Target: a volume per atom of 23.92 Å³ for Ag4Br3Cl (Pm-3m), within 0.03 Å³. To get there, the biaxial strain in the (001) plane is changed and each run is calculated in tblite with GFN1-xTB. Calculations are limited to -2.4, -1.6, -0.8 and 0 %.

Beginning with 0 %, the value comes out at 24.37 Å³.

Stretching a crystal usually gives it more volume. With the value too high, that points to -0.8 % as the next setting. Result: 24.15 Å³.

The last two runs, joined by a straight line, put the target near -1.64 %. Next is -1.6 %, the nearest available, with 23.94 Å³.

This meets the target of 23.92 Å³. Search ends.